Calculations with PBE+D3(BJ) in GPAW, done one candidate at a time, were used to find which of 12 crystals of three elements has a mean nearest-neighbour distance of 2.521 Å, within 0.020 Å. Candidates with their known mean atomic mass:

```
candidate  structure  mean atomic mass (u)
BiIO          P4/nmm                117.29
K5CuSb2         R-3m                 62.82
Ga6TeSe5          Cm                 78.40
ZnCuCl4        P-4m2                 45.12
ZnSn3O4         Pmm2                 60.69
WMoS4           Pmma                 68.01
AlB3As4         Imm2                 44.89
ZnCd3S4        P-43m                 66.36
Zn2AgAu      Heusler                108.90
SiSn3S8         C2/m                 53.39
W3MoSe8     P6_3/mmc                106.60
Ga2TeSe          R3m                 86.50
```

Previous results for crystals of three elements say that a higher mean atomic mass mostly means a larger mean nearest-neighbour distance, at least within this group. The search relies on that.

1. I started with ZnCuCl4. Result: 2.267 Å.
2. That is below target. Next is ZnCd3S4, with a higher mean atomic mass of 66.36 u. Result: 2.416 Å.
3. From a straight-line estimate the target should lie at a mean atomic mass of about 81.33 u. Next is Ga6TeSe5 (78.40 u), giving 2.481 Å.
4. A linear estimate through the last two runs gives about 85.81 u in mean atomic mass. The closest candidate not yet run is Ga2TeSe, at 86.50 u. It gives 2.517 Å.

This crystal meets the target within the tolerance. Total: four runs.